Searching crystals of space group Pm for a target mean nearest-neighbour distance

The aim is to find, among 10 crystals of space group Pm, a crystal whose mean nearest-neighbour distance is 2.44 Å within 0.04 Å. Each candidate is calculated in turn with PET-OMAD-S in UPET.

Known for all candidates is the mean atomic mass, listed here:

```
candidate      mean atomic mass (u)
Zn2Hg4Te3SeS2                121.58
Zn6Te3Se2S                    80.42
Pt8Si5Ge3                    119.93
Zn2Hg4Te3Se2S                125.49
GeSnTe2                      111.63
Zn2Hg4Te3Se3                 129.40
SiGe3Sn2N8                    42.53
Cd4TeSeS2                     90.04
Cd2HgTe3                     134.70
Si3Sn3N8                      39.46
```

For crystals of space group Pm, earlier results show that the mean nearest-neighbour distance is mostly larger when the mean atomic mass is higher, so the next candidate is chosen with that in mind.

Calculated first, Si3Sn3N8 gives a mean nearest-neighbour distance of 1.82 Å. The value falls short, so the next candidate has a higher mean atomic mass: GeSnTe2 (111.63 u), giving 2.90 Å. Linear estimate from the last two results: a mean atomic mass of about 80.89 u. The closest remaining candidate is Zn6Te3Se2S, at 80.42 u, giving 2.45 Å. This crystal is the one that was looked for, so the search ends here.